**Strain along [001] under uniaxial stress needed for a chosen minimum direct gap in TiSnPb2O6 (Fm-3m)**

At which strain along [001] under uniaxial stress does the minimum direct gap of TiSnPb2O6 (Fm-3m) reach 2.417 eV, within 0.009 eV? We answer this with PBE calculations in VASP 6.6.1. Calculations exist for 0, +1, +2 and +3 % and for no other settings.

A first calculation at 0 % returns 2.526 eV.
After a first run at the end of the range that came out too high, only one direction is left. +2 % gives 2.421 eV.
This is within the tolerance, so the search ends.